**Search over biaxial strain in the (001) plane for the target density of Mg3ZnO4 (Pm-3m)**

The goal is the biaxial strain in the (001) plane that brings the density of Mg3ZnO4 (Pm-3m) to 4.539 g/cm³, with a tolerance of 0.009 g/cm³. The runs use PET-MAD-S 1.6 in UPET. Only the settings -1.6, -0.8, 0, +0.8 and +1.6 % are available for runs.

We start at 0 % and obtain 4.472 g/cm³.
The value so far is too low. Since stretching a crystal usually lowers its density, the search moves to -1.6 %, which gives 4.566 g/cm³.
A straight line through the two latest results meets the target near -1.14 %, so the next run uses -0.8 % and returns 4.519 g/cm³.
Both neighbouring settings, -1.6 % and -0.8 %, miss the tolerance, although their results lie on either side of the target of 4.539 g/cm³. Of the two, -0.8 % is closer, with 4.519 g/cm³. A linear estimate puts the target at about -1.14 %.

The table below gives each run in turn, in the order in which it was made.

| strain (%) | density (g/cm³) |
|---|---|
| 0 | 4.472 |
| -1.6 | 4.566 |
| -0.8 | 4.519 |